**Finding the biaxial strain in the (001) plane that gives Mg3FeB8 (Cmmm) the wanted volume per atom**

To find out at which biaxial strain in the (001) plane the volume per atom of Mg3FeB8 (Cmmm) equals 9.002 Å³ within 0.010 Å³, a series of PET-OMat-S runs was made in UPET. Runs exist for 0, +0.5, +1 and +1.5 % and for no other settings.

The search begins at 0 %, with a result of 8.923 Å³.

So far the result is too low. We know that stretching a crystal usually gives it more volume, so the search moves to +1 %. That run gives 9.079 Å³.

The last two points, joined by a straight line, hit the target at about +0.51 %. At +0.5 %, the nearest setting on offer, the result is 9.002 Å³.

That counts as a match for the target, and the search ends here after three runs.

The table below lists every run from the text above, from first to last.

\begin{tabular}{lr}
\hline
strain (\%) & volume per atom (Å³) \\
\hline
0 & 8.923 \\
1 & 9.079 \\
0.5 & 9.002 \\
\hline
\end{tabular}